Among 10 crystals that contain hydrogen, which one has a density close to 5.43 g/cm³? We accept anything within 0.20 g/cm³. Each run is a PBEsol calculation in VASP 6.6.1. The mean atomic mass is available for all candidates. Here are the values:

| candidate | mean atomic mass (u) |
|---|---|
| CaSiH6 (I4/m) | 9 |
| GaPdH5 (P4/mmm) | 26 |
| ScAlH6 (Fm-3m) | 10 |
| H4NF (F-43m) | 6 |
| TlHO4 (F-43m) | 45 |
| In3HSe (Pm-3m) | 85 |
| InH (CsCl type) | 58 |
| Ca5EuH9Br3 (P1) | 33 |
| LiHF2 (R-3m) | 11 |
| MgAgH3 (cubic perovskite) | 27 |

Among crystals that contain hydrogen, earlier results link the two properties. A higher mean atomic mass mostly comes with a higher density. That guides the next choice.

The search begins with ScAlH6. Its density is 1.35 g/cm³.

That is too low. So we want a crystal whose mean atomic mass is higher. We take InH, with a mean atomic mass of 58 u. It gives 6.49 g/cm³.

The last two results define a straight line. That line reaches the target near a mean atomic mass of 48 u. So we take TlHO4, at 45 u, and get 7.13 g/cm³.

The result for TlHO4 moved away from the target. That goes against the rule of thumb. So the mean atomic mass is not all that matters. Since the value exceeded the target, the next candidate was GaPdH5, with a lower mean atomic mass of 26 u. Its result was 5.41 g/cm³.

That result falls inside the tolerance. The search ends here with this crystal, after four runs.